**A crystal with a prescribed ionisation energy from among films with (101) faces**

The question here is which of 8 films with (101) faces has an ionisation energy of 5.894 eV, to within 0.100 eV. I calculated the ionisation energy of the candidates one after another with PBE, using CP2K 2026.2.

Table 1 lists the mean nearest-neighbour distance of each candidate, taken from earlier calculations.

| candidate | crystal structure | film | mean nearest-neighbour distance (Å) |
|---|---|---|---|
| BaRu2As2(101) | I4/mmm | 4.0 Å | 2.642 |
| Hf3S2O4(101) | – | 9 Å, S at the surface | 2.253 |
| HfO2(101) | P4_2/nmc | 8.8 Å | 2.040 |
| SrNi2As2(101) | I4/mmm | 3.9 Å | 2.436 |
| Ba3Zn6As4P2(101) | – | 12 Å, P at the surface | 2.644 |
| BaZn2As2(101) | – | 12 Å, As at the surface | 2.694 |
| Hf3Se2O4(101) | – | 9 Å, Se at the surface | 2.288 |
| Bi2SeO2(101) | I4/mmm | 7.5 Å | 2.356 |

Within films with (101) faces, earlier calculations show that the ionisation energy mostly moves against the mean nearest-neighbour distance, such that a larger mean nearest-neighbour distance means a lower ionisation energy. The search followed this trend.

My first calculation was for Ba3Zn6As4P2(101), giving 4.270 eV. With the result too low, I selected Hf3Se2O4(101), which has a smaller mean nearest-neighbour distance of 2.288 Å. It yielded 5.917 eV. I find that Hf3Se2O4(101) satisfies the target with 5.917 eV, reached after two runs in total.